# Adjustment of pressure to set the lattice parameter a of GaAs (zinc blende)

This section finds, by PET-OMAD-S calculations in UPET, the pressure at which the lattice parameter a of GaAs (zinc blende) comes within 0.0040 Å of 5.6332 Å. Calculations are available only at 0, 1, 2 and 3 GPa.

At 0 GPa, the calculation yields 5.6641 Å. The result is too high. The next setting, 2 GPa, was taken on the side indicated by the fact that pressure usually shortens the lattice parameters. It gave 5.6090 Å. By a linear estimate from the two latest runs, the target lies at about 1.1 GPa. The run is made at 1 GPa, the nearest possible setting, and gives 5.6355 Å. This is within the tolerance of the target, and the search ends.